The target was a film height of 1.916 Å for CuF2 (single layer), with a tolerance of 0.005 Å, and the setting to find was the biaxial strain in its plane. All runs used r2SCAN in VASP. Only the settings -1.2, 0, +1.2 and +2.4 % were available for runs, so I could not check anything in between.

At 0 %, the first result was 1.880 Å. Too low, and one point was not enough to know the direction. A second run at -1.2 % gave 1.917 Å. Since that was close enough to 1.916 Å, no further runs were needed. By interpolation between the runs, the value of exactly 1.916 Å corresponded to roughly -1.17 %.